Search over the share of Se replaced by S for a target lattice parameter a of CdCu2SnSe4 (I-42m)

The aim was to find the share of Se replaced by S at which the lattice parameter a of CdCu2SnSe4 (I-42m) reached 5.7438 Å within 0.0100 Å. This was determined from r2SCAN+D3(BJ)+SOC calculations in the unnamed code. The grid of settings comprised 0, 25, 50, 75 and 100 % only.

The search began at 0 %, where the value was 5.8179 Å.

A value that was too high came from the first run, which used an extreme setting. The remaining settings all lay on one side, so 25 % was taken next, with a result of 5.7482 Å. This agreed with the target of 5.7438 Å within the tolerance, and no more runs were needed after two runs.